Using VASP with r2SCAN, I searched for the strain along [100] under uniaxial stress at which the volume per atom of Ga6Bi5Sb (Pmm2) comes to 31.86 Å³, within 0.02 Å³. Calculations were possible at 0, +0.8, +1.6 and +2.4 %, and at no other settings.

Starting point 0 %, result 31.50 Å³.

Stretching a crystal usually gives it more volume. Given that the value is too low, +0.8 % is the sensible next setting, and it gives 31.61 Å³.

Drawing a straight line through the last two results puts the target near +2.62 %. I ran the nearest setting, +2.4 %, and got 31.85 Å³.

That is within the tolerance, so the search stops here.